At which biaxial strain in the (001) plane does the in-plane stress of SiGeSnN4 (Cm) come to -5.923 GPa, within 0.500 GPa? Calculations with PBEsol in VASP are used to answer this. Runs can be performed at -1, -0.5, +0.5 and +1 %, and at no other setting.

The search starts at +1 %, with a result of 5.213 GPa. It is known that more stretching needs more tensile stress. As the value was too high, the search moved to +0.5 %, and the result was 2.671 GPa.

The linear estimate from the last two runs is about -1.19 %. The run is made at -1 %, the nearest available setting, and gives -5.738 GPa. This lies within the tolerance of the target value, and the search ends here.